At which biaxial strain in the (100) plane does the mean nearest-neighbour distance of Rb4HCl3 (P4/mmm) reach 3.1466 Å, within 0.0020 Å? This section answers the question with PBEsol calculations in VASP 6.6.1. You may choose only among -1.5, -1, -0.5 and 0 %, since no other settings can be run.

At −1 %, the first run gives a value of 3.1309 Å.

To correct a value that is too low, we use the fact that stretching a crystal usually moves its atoms apart. This leads to 0 %, and the run gives 3.1593 Å.

Following a straight line through the last two points, the target should lie near −0.45 %. So the next run is at −0.5 %, the closest setting, and gives 3.1458 Å.

Since this is close enough to 3.1466 Å, the search is complete.